The target is a mean nearest-neighbour distance of 2.265 Å, within 0.030 Å. The candidates are 12 crystals that contain indium. They are calculated one after the other with SevenNet-0 in SevenNet. For guidance, here is the known mean atomic mass of each candidate:

<table>
<tr><th>candidate</th><th>structure</th><th>mean atomic mass (u)</th></tr>
<tr><td>Mn6InSnC2</td><td>P4/mmm</td><td>58.72</td></tr>
<tr><td>AlIn3C2O2</td><td>P3m1</td><td>53.43</td></tr>
<tr><td>Al5In3O12</td><td>P1</td><td>33.57</td></tr>
<tr><td>InB3As4</td><td>P-43m</td><td>55.87</td></tr>
<tr><td>ScInN2</td><td>P3m1</td><td>46.95</td></tr>
<tr><td>InCuAgIr</td><td>Pmmm</td><td>119.61</td></tr>
<tr><td>InBO3</td><td>R-3c</td><td>34.73</td></tr>
<tr><td>GaInAsN</td><td>Pmm2</td><td>68.37</td></tr>
<tr><td>InCu2Sb</td><td>Pmn2_1</td><td>90.92</td></tr>
<tr><td>MgIn2N2F2</td><td>F-43m</td><td>45.71</td></tr>
<tr><td>InAlSb2</td><td>P-4m2</td><td>96.33</td></tr>
<tr><td>YSc3Al3In2N9</td><td>P31m</td><td>36.69</td></tr>
</table>

The choice is guided by earlier results. For crystals that contain indium, a higher mean atomic mass mostly means a larger mean nearest-neighbour distance.

MgIn2N2F2 is calculated first and gives 2.091 Å. This is too low. The next candidate should have a higher mean atomic mass. Mn6InSnC2, at 58.72 u, gives 2.120 Å. Since the result is too low, the next choice is GaInAsN, with a higher mean atomic mass of 68.37 u. The calculation gives 2.211 Å. The value falls short. A higher mean atomic mass should help, so InCu2Sb (90.92 u) is next. It gives 2.625 Å. The search ends without a match. The results so far and the search rule place the wanted mean atomic mass between 68.37 u and 90.92 u. None of the untried candidates falls in that range. The closest result was 2.211 Å, for GaInAsN.